Tuning AlNi (CsCl type) to a target volume per atom by way of the share of Ni replaced by Ag

For AlNi (CsCl type), the share of Ni replaced by Ag is varied until the volume per atom is 12.164 Å³ within 0.200 Å³. Each run is an r2SCAN+rVV10 calculation in the unnamed plane-wave code. Possible settings: 0, 25, 50, 87.5 and 100 % only.

At 0 % the result is 11.656 Å³.

25 % comes next, because the first run, made at an extreme setting, gave too low a value and left settings on one side only. Result: 12.713 Å³. The target of 12.164 Å³ is bracketed by 0 % and 25 %, adjacent settings whose results both fall outside the tolerance. The nearer one is 0 % (11.656 Å³). By straight-line interpolation the target would be reached at about 12 %.